Which of 9 crystals that contain magnesium has a bulk modulus of 56.0 GPa within 4.0 GPa? To answer this, candidates were calculated one after another using PET-OMat-S as implemented in UPET 0.3.1.

The volume per atom of each candidate, as known from earlier calculations, is listed in the table below.

| candidate | structure | volume per atom (Å³) |
|---|---|---|
| MgRuO3 | R-3 | 10.7 |
| MgCd2Te2S | Imm2 | 31.7 |
| Mg2Re2O7 | Fd-3m | 11.8 |
| MgVN2 | P6_3/mmc | 9.2 |
| MgZn2SeS2 | P3m1 | 22.3 |
| Mg4PbAs2P2 | P4/mmm | 25.5 |
| MgSiAs2 | Pna2_1 | 24.2 |
| Mg2VAlO6 | Cc | 11.8 |
| Mg5Co9P7 | P-6 | 12.6 |

Earlier results for crystals that contain magnesium show that those with a larger volume per atom mostly have a lower bulk modulus, and this trend was used to guide the choice of candidates. We began with MgVN2, obtaining a bulk modulus of 217.0 GPa. Since the result is too high, a candidate with a larger volume per atom was selected, namely MgCd2Te2S (31.7 Å³), which gives 39.7 GPa. Since the result is too low, a candidate with a smaller volume per atom was selected, namely Mg4PbAs2P2 (25.5 Å³), which gives 37.7 GPa. The result for Mg4PbAs2P2 moved away from the target, contrary to the rule of thumb, so the volume per atom is evidently not the only factor. Being below the target, this result points to a smaller volume per atom. MgZn2SeS2, with 22.3 Å³, was therefore calculated next and gives 58.7 GPa. Its value matches the target of 56.0 GPa within the tolerance, so this is the crystal being looked for.